This section searches 9 crystals that contain silicon for a maximum zone-centre phonon frequency without LO shift of 368.3 cm⁻¹ within 20.0 cm⁻¹, calculating one candidate after another with PBEsol in the unnamed code. Values of mean nearest-neighbour distance for the candidates, from earlier calculations:

<table>
<tr><th>candidate</th><th>structure</th><th>mean nearest-neighbour distance (Å)</th></tr>
<tr><td>TiMnCo4Si2</td><td>P4/nmm</td><td>2.425</td></tr>
<tr><td>Zr2Mo2SiC3</td><td>P6_3mc</td><td>2.245</td></tr>
<tr><td>Pd5PtSi3</td><td>Amm2</td><td>2.444</td></tr>
<tr><td>Cd2SiSnP4</td><td>I-4</td><td>2.362</td></tr>
<tr><td>Si2C3</td><td>R3m</td><td>1.732</td></tr>
<tr><td>ZrSi2GeO8</td><td>Pm</td><td>1.839</td></tr>
<tr><td>HfSi2N4</td><td>R3m</td><td>1.864</td></tr>
<tr><td>Ca6SiSnN2</td><td>Fm-3m</td><td>2.595</td></tr>
<tr><td>Si13C</td><td>R3</td><td>2.189</td></tr>
</table>

Earlier results for crystals that contain silicon show that those with a larger mean nearest-neighbour distance mostly have a lower maximum zone-centre phonon frequency without LO shift. This guides the choice of the next candidate.

Starting with TiMnCo4Si2, the calculated maximum zone-centre phonon frequency without LO shift is 388.8 cm⁻¹. The result exceeds the target. The next candidate has a larger mean nearest-neighbour distance: Pd5PtSi3 (2.444 Å), giving 376.8 cm⁻¹. The tolerance is met, and this crystal is the one looked for. The search took two runs.